Finding the right biaxial strain in the (0001) plane for a chosen band gap in TiSi4C5 (R3m)

The aim is to find the biaxial strain in the (0001) plane that gives TiSi4C5 (R3m) a band gap of 1.07 eV, within 0.02 eV. This is worked out with a series of calculations using PBEsol in VASP. The possible settings are -2, -1, 0, +1 and +2 %. Runs at other values are not an option.

The first run, at 0 %, gives 0.89 eV. It is too low so far, but one run alone cannot tell us which way to move. A second run at +2 % gives 1.06 eV. This meets the target of 1.07 eV within the tolerance, so no further runs are needed. In all, the search took two runs.